# The strain along [001] under uniaxial stress needed for a given band gap of SiC (zinc blende)

This section finds the strain along [001] under uniaxial stress at which the band gap of SiC (zinc blende) comes to 1.075 eV, within 0.020 eV, using calculations with TPSS in Quantum ESPRESSO. The geometries come from an earlier relaxation with PBEsol. Calculations are available only at -3, -2, -1 and 0 %.

The search begins at 0 %, which gives 1.481 eV. The search began at the end of the range of settings, where the result came out too high. This leaves settings on one side only. With -1 % the calculation gives 1.343 eV.

The last two runs, joined by a straight line, point to about -2.9 %. The nearest setting on offer is -3 %. It gives 1.071 eV. That is within the tolerance: -3 % gives 1.071 eV. In all, three runs were needed.